We searched for the share of Ga replaced by Al that brings the mean nearest-neighbour distance of GaSb (zinc blende) to 2.6474 Å within 0.0010 Å, using PBEsol in VASP. We can run at 0, 25, 50, 75 and 100 % and at no other setting.

First result: 2.6611 Å, at 75 %. This exceeds the target, but a single run cannot show the direction. At 50 %, the second run yields 2.6562 Å. From a straight line through the last two runs, the estimate is 5 %. The run at 0 %, nearest to it, gives 2.6471 Å. That matches 2.6474 Å within tolerance, so the search stops here, after three runs.